# The minimum direct gap of AlB3N4 (Pmm2) versus the pressure, and where it meets the target

At what pressure does AlB3N4 (Pmm2) get a minimum direct gap of 2.69 eV, within 0.01 eV? Calculations with PBE+D3(BJ) in ABINIT answer that. Settings other than 0, 1.5, 3 and 4.5 GPa could not be run, so only those values are covered.

A first run at 0 GPa yields 2.77 eV. With the first run at the end of the range already too high, the search could only move one way. Running 1.5 GPa gave 2.69 eV. With that, the target is met within tolerance and no further runs are needed.